To locate the share of Au replaced by Co giving a volume per atom of 12.14 Å³ (within 0.30 Å³) for Au (fcc), a series of PBEsol calculations was run in VASP. The grid of settings comprised 0, 50, 75 and 100 % only.

At 50 %, the initial calculation yielded 13.81 Å³. The result exceeded the target. With only one point available, the direction of change was unknown, and a further run at 100 % gave 10.36 Å³.

From the last two points, a linear estimate put the target at roughly 74 %. The closest setting, 75 %, was used next and gave 12.09 Å³. This agreed with the target of 12.14 Å³ within the tolerance, and no more runs were needed after three runs.